At what biaxial strain in the (0001) plane does the volume per atom of In3GeSbSe7 (P3m1) reach 25.95 Å³, within 0.04 Å³? Calculations with rVV10 in Quantum ESPRESSO are used to answer this. Runs can be performed only at -2.25, -1.5, -0.75 and 0 %.

A first run at −0.75 % gives 26.23 Å³.
Given that stretching a crystal usually gives it more volume, a value that is too high points towards −2.25 %. The run at that setting gives 25.84 Å³.
Linear estimation from the last two runs suggests −1.83 %. Taking the nearest available setting, −1.5 %, one obtains 26.04 Å³.
The target of 25.95 Å³ lies between the results for −2.25 % and −1.5 %, which are neighbouring settings, but neither falls within the tolerance. The closer of the two is −1.5 %, at 26.04 Å³. A linear interpolation between them reaches the target at about −1.84 %.

The complete sequence of runs is tabulated below.

```
strain (%)  volume per atom (Å³)
−0.75                      26.23
−2.25                      25.84
−1.5                       26.04
```